# A target band gap among crystals that contain sulfur

Among 10 crystals that contain sulfur, which one has a band gap of 3.154 eV, within 0.030 eV? We calculate the band gap one candidate at a time with r2SCAN+D4 in VASP. The geometries used here come from an earlier relaxation with r2SCAN+D3(BJ).

To guide the choice, this is the mean atomic mass of every candidate, already known:

| candidate | structure | mean atomic mass (u) |
|---|---|---|
| Ga2In2Te2SeS | Cm | 91.91 |
| Sb2TeSeS | R3m | 96.43 |
| InS | C2/m | 73.44 |
| InSbS | C2/m | 89.55 |
| Ga3InTe2SeS | Cm | 86.28 |
| SiS2 | Ibam | 30.74 |
| GaIn3Te2SeS | Cm | 97.55 |
| In4Se3S | P3m1 | 91.03 |
| Sb4Te3Se2S | Cm | 105.98 |
| Ga8Se7S | Pm | 71.42 |

What guides the choice is a trend in earlier results for crystals that contain sulfur: where the mean atomic mass is higher, the band gap is mostly smaller.

The first calculation is for Sb4Te3Se2S, and the result is 0.253 eV. We're below the target, so we pick SiS2, whose mean atomic mass of 30.74 u is lower. That gives 3.142 eV. That matches the target of 3.154 eV, so this is the crystal the search was after.